Goal: among 13 crystals of space group P4_2/mnm, one with a band gap of 3.753 eV, within 0.200 eV. The band gap is calculated per candidate with HSE06 in VASP. The crystal structures were relaxed with r2SCAN before these calculations.

Each candidate's mean atomic mass is already available. The table lists it.

```json
[
  {"candidate": "BiO2", "mean atomic mass (u)": 80},
  {"candidate": "ZnSe", "mean atomic mass (u)": 72},
  {"candidate": "Tl3Fe", "mean atomic mass (u)": 167},
  {"candidate": "In3Os", "mean atomic mass (u)": 134},
  {"candidate": "MgSe", "mean atomic mass (u)": 52},
  {"candidate": "Ta2ZnO6", "mean atomic mass (u)": 58},
  {"candidate": "AlSb", "mean atomic mass (u)": 74},
  {"candidate": "Ge", "mean atomic mass (u)": 73},
  {"candidate": "PbO2", "mean atomic mass (u)": 80},
  {"candidate": "CrO2", "mean atomic mass (u)": 28},
  {"candidate": "Ta2CoO6", "mean atomic mass (u)": 57},
  {"candidate": "AlP", "mean atomic mass (u)": 29},
  {"candidate": "In3Fe", "mean atomic mass (u)": 100}
]
```

Earlier results for crystals of space group P4_2/mnm show that those with a higher mean atomic mass mostly have a smaller band gap. This guides the choice of the next candidate. First we calculate ZnSe: the band gap is 2.568 eV. Since the value is below the target, the next choice is MgSe, whose mean atomic mass is lower at 52 u. The result is 3.622 eV. The result matches the target of 3.753 eV, so this is the crystal sought. The search ends after two runs.